**Change in volume per atom of NiHg4 (Im-3m) as a function of pressure**

For NiHg4 (Im-3m), the change in volume per atom is to be brought to -3.45 %, within 0.20 %, by choice of pressure. Each run is a calculation with PBEsol in Quantum ESPRESSO 7.5. The calculations are restricted to the settings 1.5, 3, 4.5 and 6 GPa.

At 1.5 GPa, the first run yields -1.73 %.

The first run, made at the end of the available range, gave too high a value. This leaves the settings on one side only. Of these, 3 GPa is next, and it yields -3.48 %. The result lies within the tolerance, and the search stops here, after two runs.